The target is a density of states near the Fermi level of 0.29 states/eV per atom, within 0.02 states/eV per atom. The candidates are 10 crystals that contain tantalum. Each is calculated in turn with PBE in FLEUR.

Below, each candidate appears with its known mean atomic mass.

```
candidate,mean atomic mass (u)
Ta2CN (Imm2),97.0
ScTaGe2S6 (Fm-3m),56.4
TiTaNb3Ru5 (Pm),101.3
TiTaSi2 (P-6m2),71.2
TaNbCN (P3m1),75.0
ZrTaGe2 (R-3m),104.4
Ta2Ga (P6_3/mmc),143.9
HfTa2Nb2C5 (R-3m),78.6
TaVGe2 (R-3m),94.3
Hf2Ta3C5 (R-3m),96.0
```

Earlier results for crystals that contain tantalum show a pattern. Those with a higher mean atomic mass mostly have a higher density of states near the Fermi level. This guides the choice.

The search begins with Ta2CN. It gives 0.53 states/eV per atom.

The value is too high. We choose TaNbCN, whose mean atomic mass is lower, at 75.0 u. It returns 0.52 states/eV per atom.

The result lies above the target. So we move to a lower mean atomic mass. ScTaGe2S6, with 56.4 u, gives 0.29 states/eV per atom.

This crystal fits. The search is complete after three runs.